**Ca2Si3C (R32): strain along [1-100] under uniaxial stress required for a given volume per atom**

This report covers a search for the strain along [1-100] under uniaxial stress that gives Ca2Si3C (R32) a volume per atom of 17.899 Å³ within 0.020 Å³, based on PBE calculations in VASP. No settings other than -2.4, -1.2, 0, +1.2 and +2.4 % can be run.

Starting at +2.4 %, the result is 18.088 Å³.
The result so far is too high, and stretching a crystal usually gives it more volume. On that basis the search continues with +1.2 %, which returns 18.010 Å³.
The last two runs, joined by a straight line, point to roughly -0.5 %. Run at 0 %: 17.933 Å³.
The last step went the right way but not far enough. The next run, at -1.2 %, gives 17.856 Å³.
No available setting meets the target. Settings -1.2 % and 0 % are adjacent and bracket 17.899 Å³, yet both miss it by more than the tolerance. Closest result: 0 %, with 17.933 Å³. A straight line between the two results crosses the target near -0.5 %.

The runs described above are listed below in the order in which they were carried out.

| strain (%) | volume per atom (Å³) |
|---|---|
| 2.4 | 18.088 |
| 1.2 | 18.010 |
| 0 | 17.933 |
| -1.2 | 17.856 |